At what biaxial strain in the (010) plane does the volume per atom of Si2GeO6 (C222) reach 14.732 Å³, within 0.020 Å³? Calculations with LDA in VASP 6.6.1 answer this question. Calculations can be run only at the settings -2, -1, 0, +1 and +2 %.

The search starts at 0 %, where the value is 14.546 Å³. At this stage the value is too low. Because stretching a crystal usually gives it more volume, the search moves to +1 %. The result is 14.640 Å³. The last two runs define a straight line. It meets the target at roughly +2.0 %, so the next run is at +2 %. The value is 14.726 Å³. With 14.726 Å³, the run at +2 % satisfies the target of 14.732 Å³.

The runs discussed so far are summarised in the table below, in the sequence in which they were performed.

```
strain (%),volume per atom (Å³)
0,14.546
1,14.640
2,14.726
```